### The pressure at which InBN2 (R3m) attains a given mean nearest-neighbour distance

The pressure is sought at which InBN2 (R3m) has a mean nearest-neighbour distance of 1.678 Å, within 0.001 Å, using calculations with PBEsol in GPAW. No settings other than 0, 2.5, 5 and 10 GPa were accessible to the calculations.

Starting at 0 GPa, the result is 1.699 Å. The value so far is too high. Since pressure usually brings the atoms closer together, the next setting is 2.5 GPa, which gives 1.693 Å. Drawn through the last two runs, a straight line meets the target at about 8.8 GPa. The next run is at 10 GPa, the nearest setting, and gives 1.678 Å. The search thus ends after three runs, the target of 1.678 Å being met within the tolerance.

All runs are collected in the table below, in chronological order.

```
pressure (GPa)  mean nearest-neighbour distance (Å)
0                                             1.699
2.5                                           1.693
10                                            1.678
```